Runs with MACE-MPA-0 in MACE are used to find the pressure at which NiAgAsBr (R3m) reaches a lattice parameter c of 21.989 Å. A deviation of up to 0.010 Å is accepted. Calculations are available only at 0, 1.5, 3, 4.5 and 6 GPa.

The first run is at 1.5 GPa. It gives 21.908 Å. The target is higher than this. To learn which way to go, a second run is made at 3 GPa. It yields 21.954 Å. A straight line through the last two runs reaches the target at about 4.1 GPa. The nearest available setting is 4.5 GPa. It gives 21.988 Å. The target of 21.989 Å is reached within the tolerance. The search ends after three runs.